### LaCuO2 (R-3m): finding the strain along [11-20] under uniaxial stress that gives the wanted band gap

Goal: a band gap of 2.57 eV for LaCuO2 (R-3m), within 0.01 eV, by adjusting the strain along [11-20] under uniaxial stress. Calculations: r2SCAN, the unnamed code. I have 0, +1, +2 and +3 % to choose from when setting up runs, and nothing in between.

I began with +2 % and got 2.63 eV. Since the result is too high and I could not yet tell which way to move, I tried 0 %: 2.74 eV.

A straight line through the last two runs reaches the target at about +3.1 %. The nearest setting available is +3 %, which gives 2.57 eV. The target of 2.57 eV is met within the tolerance, and the search stops.